For NaLiTa2Ge2O10 (C2), the pressure is adjusted until the lattice parameter b comes to 8.8487 Å, within 0.0080 Å. The lattice parameter b is calculated with LDA in SIESTA. Runs are available only at 0, 2, 4 and 8 GPa.

Run one is at 0 GPa and gives 8.9237 Å. The last result was too high. The next setting was chosen on the side indicated by a known effect. That effect is that pressure usually shortens the lattice parameters. With 4 GPa, the value is 8.8451 Å. This value lies close enough to the target of 8.8487 Å. The search is complete. Between the runs, interpolation gives about 3.82 GPa for exactly 8.8487 Å.